**Screening point defects in crystals that contain oxygen for a target substitution energy**

Goal: among 10 point defects in crystals that contain oxygen, find one with a substitution energy of 11.70 eV within 0.40 eV. The substitution energy is computed with PBEsol in the unnamed plane-wave code for one candidate after another.

I collected the change in volume per atom of the candidates from earlier calculations in the following table.

\begin{tabular}{lrrr}
\hline
candidate & crystal structure & defect & change in volume (\%) \\
\hline
TiO2 & I4\_1/amd & K-doped, cell of 30 atoms & 10.614 \\
MoSnO4 & I4\_1md & Ta-doped, cell of 24 atoms & 0.957 \\
CaCu2O3 & Pmmn & Ag-doped, cell of 48 atoms & 0.918 \\
ZnAlNO & Pmc2\_1 & As-doped, cell of 32 atoms & 4.866 \\
BaTiO3 & R3m & F-doped, cell of 35 atoms & -0.602 \\
La5Sn3O & I4/mcm & Cl-doped, cell of 36 atoms & 1.032 \\
Hf3SiO8 & Immm & Sb-doped, cell of 48 atoms & 2.861 \\
GeNi2O4 & spinel & P-doped, cell of 56 atoms & 2.049 \\
MnNiHO3 & Cmc2\_1 & Al-doped, cell of 24 atoms & -0.911 \\
Al3GaO6 & R3 & Cd-doped, cell of 40 atoms & 2.180 \\
\hline
\end{tabular}

Earlier results for point defects in crystals that contain oxygen show that those with a larger change in volume per atom mostly have a higher substitution energy. I used this to guide the choice. I began with Ta-doped MoSnO4. Its substitution energy comes out as -2.83 eV. Below the target, so next comes As-doped ZnAlNO, whose change in volume per atom is larger at 4.866 %. It gives 7.12 eV. That is too low, so the next candidate should have a larger change in volume per atom. I chose K-doped TiO2, whose change in volume per atom is 10.614 %. It gives 11.55 eV. K-doped TiO2 reaches 11.55 eV, close enough to 11.70 eV, and ends the search.